A band gap of 4.46 eV, within 0.03 eV, is targeted for TeSeO4 (Ima2) by varying the biaxial strain in the (100) plane. All runs were made in VASP 6.6.1 with DD-r2SCANH. Geometries were taken from a previous relaxation with r2SCAN. Calculations can be carried out at -4.5, -3, -1.5 and 0 % only.

The initial run was done at 0 % and yields 4.82 eV.
The first run was made at an extreme of the available settings, and its result was too high. Only settings on one side therefore remain, so −3 % was tried next. This gave 4.53 eV.
Moving in the same direction, a run at −4.5 % was made, since the last step did not go far enough. It yields 4.37 eV.
No available setting reaches the target of 4.46 eV within tolerance. It is bracketed by the neighbouring settings −4.5 % and −3 %, of which −3 % is closer, with 4.53 eV. From a straight line between the two results, the target would be met at about −3.7 %.

The runs are summarized in the following table, in chronological order.

| strain (%) | band gap (eV) |
|---|---|
| 0 | 4.82 |
| −3 | 4.53 |
| −4.5 | 4.37 |